Using FLEUR with WC, we locate the pressure at which Zr2HfO6 (P-3m1) reaches a band gap of 3.41 eV to within 0.01 eV. All calculations use structures that we first relax with PBE. The available settings are limited to 0, 2.5, 5, 7.5 and 10 GPa.

Our starting point is 0 GPa, with a result of 3.33 eV. Because the first run already sits at the end of the available range and its result is too low, the search continues on the one remaining side with 2.5 GPa, which yields 3.36 eV. A linear estimate from the last two runs places the target near 6.7 GPa. We run the closest available setting, 7.5 GPa, and obtain 3.41 eV. The result meets the target of 3.41 eV within the tolerance, so the search stops after three runs.